I looked for a crystal with a shear modulus of 21 GPa, within 5 GPa, among 11 crystals that contain nitrogen, working through them one at a time with PET-MAD-S 1.6 in UPET. The table below lists the formation energy of each candidate, taken from earlier calculations.

| candidate | formation energy (eV/atom) |
|---|---|
| In4Sb3N (P-4m2) | 0.025 |
| Hf2SnN4 (Imma) | −1.199 |
| LiScN2Cl2 (P2_1/c) | −1.293 |
| AlAuN2 (R3m) | 0.147 |
| ZrCdN2 (R-3m) | −0.966 |
| Al2Ga2SbN3 (Pm) | −0.540 |
| Ti2NbMoN4 (Cmmm) | −1.329 |
| HfNb4C2N3 (R-3m) | −1.060 |
| Zr3CN2 (I4/mmm) | −1.718 |
| HfTiN2 (C2) | −1.941 |
| Ti4VN5 (Immm) | −1.837 |

Among crystals that contain nitrogen, a higher formation energy has mostly gone with a lower shear modulus in earlier results, which helped decide which candidate to try.

1. The search began with Ti2NbMoN4, at 109 GPa.
2. This was too high, which called for a higher formation energy. I chose In4Sb3N at 0.025 eV/atom, and the result was 22 GPa.

That makes this crystal the one being looked for, and the search stops here.